Dependence of the Drude plasma energy of TaB2 (P6/mmm) on the biaxial strain in the (11-20) plane

At what biaxial strain in the (11-20) plane does the Drude plasma energy of TaB2 (P6/mmm) come to 9.257 eV, within 0.002 eV? To find out, calculations were run with LDA in VASP. The crystal structures were relaxed beforehand with a different method, PBEsol. Calculations are available only at the settings -3, -2, -1 and 0 %.

Starting at 0 %, the calculation produces 9.186 eV. The result of the first run, made at an end of the range, is too low. Only settings on one side are left, and -2 % comes next, giving 9.262 eV. The runs at -2 % and 0 % enclose the target, so -1 %, which lies between them, is tried next and gives 9.258 eV. This meets the target of 9.257 eV within the tolerance, and the search concludes after three runs.